The goal is the biaxial strain in the (110) plane at which BaSr2Ge3O9 (P4/mmm) has a density of 6.309 g/cm³, to within 0.030 g/cm³. Runs use rigid-ion Morse in LAMMPS. Runs are restricted to 0, +1.5, +3 and +4.5 %, and no other settings can be requested.

Starting at 0 %, the result is 6.501 g/cm³. Stretching a crystal usually lowers its density. With the value so far too high, the search continues at +1.5 %, which yields 6.361 g/cm³. Not far enough yet. Going further, to +4.5 %, gives 6.084 g/cm³. Since +1.5 % and +4.5 % bracket the target, we try +3 %, between them, and get 6.222 g/cm³. Neither +1.5 % nor +3 % gives a result within the tolerance, although the target 6.309 g/cm³ lies between them and no setting lies in between. Of the two, +1.5 % is closer, with 6.361 g/cm³. A linear estimate places the target at about +2.1 %.